In this exercise, the formation energy of 14 crystals of space group Fd-3m is calculated candidate by candidate with LDA in VASP, until one is found at 0.5791 eV/atom within 0.1000 eV/atom. We begin from the values of volume per atom found in earlier calculations, which are given for each candidate in the table.

```json
[
  {"candidate": "MgZnO2", "volume per atom (Å³)": 9.22},
  {"candidate": "NaLi3S2", "volume per atom (Å³)": 15.89},
  {"candidate": "ScAlN2", "volume per atom (Å³)": 9.54},
  {"candidate": "CsW2O6", "volume per atom (Å³)": 15.09},
  {"candidate": "KSbP2", "volume per atom (Å³)": 45.27},
  {"candidate": "PdPt", "volume per atom (Å³)": 14.49},
  {"candidate": "K3NaS2", "volume per atom (Å³)": 27.99},
  {"candidate": "CsSbP2", "volume per atom (Å³)": 45.11},
  {"candidate": "CoRh", "volume per atom (Å³)": 11.90},
  {"candidate": "SnS2", "volume per atom (Å³)": 22.45},
  {"candidate": "RbSbP2", "volume per atom (Å³)": 45.24},
  {"candidate": "GeSnTe2", "volume per atom (Å³)": 27.91},
  {"candidate": "RbW2O6", "volume per atom (Å³)": 14.99},
  {"candidate": "NaSbP2", "volume per atom (Å³)": 45.13}
]
```

For crystals of space group Fd-3m, earlier results indicate that the formation energy is mostly higher where the volume per atom is larger. The choice of candidate is guided accordingly.

The first calculation, for NaSbP2, yields a formation energy of 0.9611 eV/atom. Too high a value calls for a smaller volume per atom. The next candidate is K3NaS2, at 27.99 Å³, and it yields −0.9768 eV/atom. The last two results suggest, on a straight line, a volume per atom of about 41.75 Å³. We therefore calculate CsSbP2, whose volume per atom of 45.11 Å³ is the closest remaining, and obtain 0.5408 eV/atom. The value is within the tolerance of the target, and this crystal is the one sought.